Finding a crystal with a chosen band gap among crystals of three elements

Out of 8 crystals of three elements, I looked for one with a band gap of 4.613 eV, within 0.030 eV. Each candidate was calculated in turn using evGW0@r2SCAN in VASP. The geometries come from an earlier relaxation with HSE06.

Below is a table of the candidates with their mean atomic mass, which is already known.

```
candidate         structure  mean atomic mass (u)
VTlF8                  Amm2                 40.73
NbTlF8                 Amm2                 44.93
YAlO3      cubic perovskite                 32.78
RbCdF3     cubic perovskite                 50.97
Zr3SnO8                Immm                 43.36
TaTlF8                 Amm2                 53.73
SrSnO3                 Imma                 50.87
BaSbO3                  R-3                 61.42
```

In earlier results for crystals of three elements, the mean atomic mass and the band gap mostly move in opposite directions, with a higher mean atomic mass going with a smaller band gap, and this guided the choice. For the first candidate, BaSbO3, the band gap is 1.684 eV. The value is below the target, so the next candidate has a lower mean atomic mass. This is Zr3SnO8 (43.36 u), which gives 4.522 eV. The last two results give a linear estimate of about 42.78 u for the mean atomic mass. Among those left, VTlF8 comes nearest at 40.73 u, and its result is 4.617 eV. This is within the tolerance, so this crystal is the one that was being looked for.